The question considered here is which of 15 crystals that contain zinc has a band gap of 2.18 eV, within 0.10 eV. The band gap is calculated for one candidate at a time with HSE06 in the unnamed plane-wave code. The crystal structures had previously been relaxed with PBE, and these calculations were made on the relaxed structures.

Known in advance for all candidates is the mean atomic mass, as listed here:

```
candidate,mean atomic mass (u)
ZnCr2S4 (spinel),42.5
Zn7HgSe2S6 (Cm),63.0
Zn5CdO6 (Cm),44.6
Zn3Hg3Te2Se3S (P31m),110.2
SrVZnO4 (I4mm),38.3
Mg2ZnGeO4 (R3m),31.3
Mg2ZnCdO4 (Amm2),36.3
MgZnSi2N4 (P2_1),25.2
ZnHgTeS (P-4m2),106.4
ZnSn2Te2Se (P3m1),106.2
ZnCd2HgSe4 (Pc),100.8
Zn2SeS (P3m1),60.4
ZnTe (wurtzite),96.5
MgZnO2 (Cm),30.4
ZnCd3Hg2Te6 (P3m1),130.8
```

Among crystals that contain zinc, a higher mean atomic mass has generally gone together with a smaller band gap in earlier results, and the search makes use of this.

The first candidate is MgZnO2, for which the band gap comes out as 3.55 eV. Since the value is too high, Zn7HgSe2S6 is calculated next, its mean atomic mass (63.0 u) being higher. The result is 2.27 eV. This crystal is the one sought, and the search concludes after two runs.